Finding the biaxial strain in the (001) plane that gives GaSb (zinc blende) a chosen in-plane stress

Using CP2K 2026.2 with PBEsol, we search for the biaxial strain in the (001) plane at which GaSb (zinc blende) reaches an in-plane stress of −1.0 GPa, within 0.2 GPa. Calculations are available only at the following settings: -2.4, -1.2, +1.2 and +2.4 %.

Our starting point is −2.4 %, which gives −2.2 GPa. The value so far is too low. Since more stretching needs more tensile stress, the next setting should lie on the side this indicates, so we try −1.2 %. It gives −1.0 GPa. This is within the tolerance of the target, so the search ends here.